There are 11 crystals of four elements to choose from, and the aim is an effective hole mass of 0.92 mₑ, within 0.03 mₑ. Each candidate's effective hole mass is computed separately at the LDA level in PySCF. The crystal structures had previously been relaxed with PBEsol.

The band gap of every candidate is already known from previous calculations. The values are as follows.

\begin{tabular}{lrr}
\hline
candidate & structure & band gap (eV) \\
\hline
Al2GaBN4 & Pm & 3.75 \\
TlPbI2Br & P2\_1/m & 1.52 \\
Cs2AgAsCl6 & Fm-3m & 0.92 \\
Cs2AgPCl6 & Fm-3m & 0.60 \\
Ca2AlSbO6 & Fm-3m & 2.39 \\
GaInCdSe4 & P222 & 0.72 \\
Al2B2AsP3 & Amm2 & 0.44 \\
Al2InAsP2 & P3m1 & 1.34 \\
Al3GaSb2As2 & P-4m2 & 0.72 \\
Cs2AgBiCl6 & Fm-3m & 1.36 \\
Li2NbBiO6 & R-3 & 1.33 \\
\hline
\end{tabular}

Among crystals of four elements, a larger band gap has generally gone together with a larger effective hole mass in earlier results. The search makes use of this. The calculation for Al3GaSb2As2, the first candidate, yields 0.14 mₑ. To raise the result, a candidate with a larger band gap is needed, and TlPbI2Br (1.52 eV) is calculated next, giving 0.33 mₑ. This is too low, so a crystal with a larger band gap is taken next: Ca2AlSbO6, whose band gap is 2.39 eV. It gives 0.93 mₑ. This crystal therefore meets the requirement, and the search is complete.